Among 12 sheets that contain selenium, the workflow seeks one with an electron affinity within 0.090 eV of 3.445 eV, calculating the electron affinity with HSE06 in VASP 6.6.1 for one candidate at a time. Geometries were relaxed with r2SCAN+D3(BJ) in a preceding step.

Earlier calculations give the band gap of each candidate:

\begin{tabular}{lrr}
\hline
candidate & form & band gap (eV) \\
\hline
BiSbTe2Se & 2 layers & 0.8 \\
ZrSn3Se8 & single layer & 1.0 \\
WMoTeSe3 & 2 layers & 1.4 \\
MoTeSe & single layer & 1.7 \\
WMoSe3S & 2 layers & 1.7 \\
In2SeS & single layer & 2.6 \\
Sb6Te7Se2 & single layer & 1.0 \\
ZrHf2Se4S2 & 2 layers & 1.4 \\
Sb2TeSe2 & turned 180°, Se over Te & 0.9 \\
Sn2Se3S & 2 layers & 1.5 \\
TiSn3SeS7 & 2 layers & 1.3 \\
GaSe & parallel, Se over Ga & 2.5 \\
\hline
\end{tabular}

Among sheets that contain selenium, earlier results show that a larger band gap mostly goes with a smaller electron affinity. This guides the choice of candidates.

The search starts with Sn2Se3S, whose electron affinity comes out as 5.027 eV.

To lower the result, GaSe is tried, with a larger band gap of 2.5 eV. It gives 3.459 eV.

The crystal therefore meets the target 3.445 eV, which completes the search.